### Determination of the share of Sr replaced by Ca at which Sr (fcc) attains a target mean nearest-neighbour distance

For Sr (fcc), the share of Sr replaced by Ca giving a mean nearest-neighbour distance of 3.942 Å, with a tolerance of 0.010 Å, was searched for. The calculations were carried out at the PBE level using the unnamed code. Only the settings 0, 33.3, 66.7, 83.3 and 100 % can be used for the runs.

The search was started at 66.7 %. The result was 3.988 Å. The first value lies above the target. To establish which way to proceed, a second run was carried out at 0 %. The result was 4.261 Å. A straight line through the last two runs reaches the target at about 78 %. The nearest available setting, 83.3 %, was used next and gave 3.936 Å. The tolerance is met, and the search is concluded with three runs in total.